Searching crystals of space group R3m that contain sulfur for a target band gap

The question is which of 9 crystals of space group R3m that contain sulfur has a band gap of 0.36 eV, within 0.06 eV. We calculate the band gap for one candidate at a time, with WC in Quantum ESPRESSO. All structures come from a preceding relaxation carried out with r2SCAN.

Each candidate is listed below with its mean atomic mass, which is known in advance.

| candidate | mean atomic mass (u) |
|---|---|
| Zn4CdS5 | 53.42 |
| VCu3SeS3 | 52.09 |
| Zn2Cd2SeS3 | 66.34 |
| RbS3Cl | 43.42 |
| Mg4CdS5 | 36.99 |
| SnPb4TeS4 | 120.33 |
| Zn2SeS | 60.45 |
| ZnHgTeS | 106.41 |
| ZnCuTeS | 72.15 |

For crystals of space group R3m that contain sulfur, earlier results indicate that the band gap is mostly smaller when the mean atomic mass is higher. The next candidate is chosen with this in mind. Run 1: Zn2SeS, which gives 1.30 eV. We are above the target and go to a higher mean atomic mass: the calculation for ZnHgTeS, with a mean atomic mass of 106.41 u, yields 0.00 eV. Too low. The next candidate should have a lower mean atomic mass, so we take ZnCuTeS, whose mean atomic mass is 72.15 u. Result: 0.00 eV. The result is below the target. We therefore choose a candidate with a lower mean atomic mass, namely Zn2Cd2SeS3 (66.34 u), and obtain 0.35 eV. This value matches the target of 0.36 eV, so the crystal is the one sought, and we stop here.